The task is to find the share of Nb replaced by Ti that brings the lattice parameter c of Nb6AsP5 (C2) to 7.502 Å, within 0.001 Å. Calculations with PBE in VASP answer it. We restrict the search to 0, 5.56, 8.33 and 16.67 %, since the setup allows runs at these settings only.

The first run, at 0 %, gives 7.515 Å. At the outermost setting the first run gives a value that is too high. The remaining candidates all lie on one side, and the next run, with 5.56 %, gives 7.503 Å. That meets the tolerance, and the search for 7.502 Å ends here.